The target is an effective electron mass of 0.36 mₑ, within 0.01 mₑ. The candidates are 11 crystals that contain indium. They are calculated one after the other with WC in GPAW. These calculations start from structures already relaxed with r2SCAN. For each candidate, the band gap is known from earlier calculations. The table shows these values.

| candidate | structure | band gap (eV) |
|---|---|---|
| Al3In3WO12 | R3 | 2.800 |
| NaIn2AgSe4 | I-4 | 0.582 |
| Ga2InAsP2 | I-4m2 | 0.663 |
| Ga3InP4 | P3m1 | 0.827 |
| GaInP2 | P-4m2 | 0.888 |
| GaIn5P6 | P3m1 | 0.387 |
| AlInP2 | P-4m2 | 1.312 |
| Ga3In3AsP5 | P3m1 | 0.522 |
| Ga3InN4 | P3m1 | 0.671 |
| LiInSe2 | Pna2_1 | 1.598 |
| InCu2BTe4 | I-4 | 0.633 |

Among crystals that contain indium, those with a larger band gap mostly have a larger effective electron mass. We use this trend to choose the next candidate. The first candidate is AlInP2. Its effective electron mass comes out at 0.21 mₑ. The value falls short. A larger band gap should help, so Al3In3WO12 (2.800 eV) is next. It gives 0.35 mₑ. This is within the tolerance. The search is complete.